### The pressure that gives Sr2ZnWO6 (Fm-3m) a chosen mean nearest-neighbour distance

This entry finds the pressure at which the mean nearest-neighbour distance of Sr2ZnWO6 (Fm-3m) reaches 2.099 Å, within 0.001 Å. Calculations with rev-vdW-DF2 in CP2K 2026.2 supply each value. Runs are possible at 0, 2, 4 and 8 GPa only.

At 8 GPa, the first calculation gives 2.087 Å. So far the result is too low, and pressure usually brings the atoms closer together. The next run therefore uses 2 GPa and yields 2.106 Å. The last two runs, joined by a straight line, point to about 4.2 GPa. The search takes 4 GPa, the nearest available, and obtains 2.099 Å. This meets the target of 2.099 Å within the tolerance, so no further run follows.